Screening of crystals of space group P-3m1 for a target maximum zone-centre phonon frequency without LO shift

Among 11 crystals of space group P-3m1, the aim was to find one with a maximum zone-centre phonon frequency without LO shift of 825.1 cm⁻¹, within 20.0 cm⁻¹. Each candidate was calculated separately with MACE-MPA-0+D3(BJ) in MACE. Earlier calculations had given the bulk modulus for each candidate, as shown in the following table.

| candidate | bulk modulus (GPa) |
|---|---|
| ZrTi2S6 | 43.2 |
| LaYAl2O6 | 153.8 |
| SiSn4Se10 | 28.9 |
| SrCa2S3 | 58.7 |
| ZrPtS4 | 43.5 |
| Al2GaInO6 | 196.6 |
| Bi4P2Se3 | 44.8 |
| Al2CdSnO6 | 119.5 |
| LaYSc2O6 | 146.3 |
| GaInSe2 | 33.9 |
| MoSeS | 69.2 |

Earlier results for crystals of space group P-3m1 showed that those with a higher bulk modulus mostly had a higher maximum zone-centre phonon frequency without LO shift, and this was used to guide the choice of candidates.

1. For the first candidate, ZrTi2S6, the maximum zone-centre phonon frequency without LO shift was 354.1 cm⁻¹.
2. To bring the value up, a candidate with a higher bulk modulus was needed. The choice was LaYAl2O6, at 153.8 GPa, and its result was 850.7 cm⁻¹.
3. The last two results, joined by a straight line, pointed to a bulk modulus of about 148.1 GPa. The next candidate was therefore LaYSc2O6, with 146.3 GPa, and it gave 692.5 cm⁻¹.

The search was stopped because no untried candidate had a bulk modulus between 146.3 GPa and 153.8 GPa, which was the range where the results and the search rule placed the wanted crystal. The nearest value found was 850.7 cm⁻¹, for LaYAl2O6.